Finding the biaxial strain in the (100) plane that gives Pb8TeSe7 (C2/m) a chosen volume per atom

Goal: find the biaxial strain in the (100) plane at which the volume per atom of Pb8TeSe7 (C2/m) equals 30.74 Å³ to within 0.06 Å³. Method: r2SCAN calculations in VASP. For this question, the set of allowed settings is fixed: -2, -1, 0, +1 and +2 %.

The first setting tried is 0 %, which gives 30.14 Å³.

At this point the result is too low. It is known that stretching a crystal usually gives it more volume. Applying this, the next setting is +2 %, and the run gives 30.70 Å³.

No further runs are needed, because this value is within the tolerance. In total, the search took two runs.